### Matching a target band gap across films that contain zinc

Which of 9 films that contain zinc has a band gap of 1.5 eV, within 0.1 eV? We calculate the band gap one candidate at a time with PBEsol in VASP. We start from the mean nearest-neighbour distance of each candidate, which earlier calculations provide. These values appear in the table below.

```
candidate         crystal structure                    film  mean nearest-neighbour distance (Å)
CaZn2P2(10-11)                P-3m1                  12.3 Å                                2.463
ZnSe(110)                         –  8 Å, Se at the surface                                2.394
Zn2Te3O8(001)                  C2/c                  17.3 Å                                1.922
MgZnCd2S4(11-20)               P3m1                   8.0 Å                                2.379
Mg3ZnS4(11-20)                 R-3m                   9.1 Å                                2.422
MnZnTe2(11-20)                  R3m                   8.7 Å                                2.613
ZnCdTeSe(11-20)                 R3m                   6.5 Å                                2.499
Zn6TeSe3S2(100)                  C2                  17.9 Å                                2.362
TiZnPd2(110)                 P4/mmm                   4.6 Å                                2.564
```

Earlier results for films that contain zinc suggest a rule of thumb. If the mean nearest-neighbour distance is larger, the band gap is mostly smaller, and this steers the search.

We start with Zn2Te3O8(001), which gives 3.3 eV. This is too high, so we move to a crystal with a larger mean nearest-neighbour distance: Zn6TeSe3S2(100), with 2.362 Å. It gives 1.5 eV. So this crystal is the one we look for, found after two runs.